This part of the data set asks at which biaxial strain in the (001) plane the band gap of AlInAsP (Pmm2) reaches 0.856 eV, within 0.030 eV. The answer comes from calculations with PBE in FLEUR. Structural relaxation was done beforehand with PBEsol, and the values here were calculated on those structures. The data set contains runs for -4.5, -3, -1.5 and 0 %, and for no other settings.

The first run, at 0 %, gives 1.104 eV. The first run used a setting at one end of the available range, and its value came out too high. Only settings on one side of it remain, so the next run uses -3 %. It gives 0.931 eV. Drawing a straight line through the last two results puts the target near -4.3 %. The closest setting that can be used is -4.5 %, and it gives 0.783 eV. No setting meets the tolerance. The target of 0.856 eV lies between the results for -4.5 % and -3 %, which are neighbouring settings, but neither result is close enough. The closest is -4.5 %, with 0.783 eV. A straight line between the two results reaches 0.856 eV at about -3.8 %.